This section describes a search for the biaxial strain in the (001) plane that brings the density of Si2GeO6 (C2) to 3.252 g/cm³, with a tolerance of 0.006 g/cm³. All runs use PBEsol in VASP 6.6.1. Calculations can be performed only at -2.4, -1.6, -0.8 and 0 %.

Starting at 0 %, the first result is 3.170 g/cm³. The next setting is −1.6 %, since the value so far is too low and stretching a crystal usually lowers its density. The run with −1.6 % returns 3.256 g/cm³. At −1.6 %, the calculated value of 3.256 g/cm³ is sufficiently close to the target, so no further runs are needed.